This search asks which strain along [1-100] under uniaxial stress gives BN (P6_3/mmc) a band gap of 3.322 eV, within 0.004 eV. The calculations are done with GFN1-xTB in tblite. Runs can be done at -1, 0, +1 and +2 %, but not at any setting in between or beyond.

We start at 0 % and get 3.349 eV.

The value is above the target, but one run alone cannot tell us which way to move. A second run at +1 % gives 3.320 eV.

That falls close enough to 3.322 eV, and the search is done.